The change in volume per atom of As2P5I3 (Cm) as the pressure is varied

This section finds the pressure that gives As2P5I3 (Cm) a change in volume per atom of -18.749 %, within 0.600 %. All runs used PBE+D3(BJ) as implemented in VASP 6.6.1. Only 2, 4, 6 and 8 GPa are available as settings for the runs.

We started at 4 GPa. This gives -15.473 %. The value exceeds the target. A second run at 6 GPa gives -18.731 %. This lies within the tolerance, which ends the search after two runs.